# Search over pressure for a target density in AlInCu2O4 (P-3m1)

For AlInCu2O4 (P-3m1), the pressure is adjusted until the density comes to 5.78 g/cm³, within 0.01 g/cm³. The density is calculated with PBE in VASP. Runs are available only at 0, 1.5, 3 and 4.5 GPa.

The first run, at 4.5 GPa, gives 5.84 g/cm³. So far the result is too high. Because pressure raises the density, the search moved to 1.5 GPa. That run gave 5.72 g/cm³.

A straight line through the last two results meets the target near 3.0 GPa. The run at 3 GPa gives 5.78 g/cm³. The target of 5.78 g/cm³ is reached within the tolerance. The search ends here after three runs.

The runs are summarized in the table below. They appear in the order in which they were carried out.

```
pressure (GPa)  density (g/cm³)
4.5                        5.84
1.5                        5.72
3                          5.78
```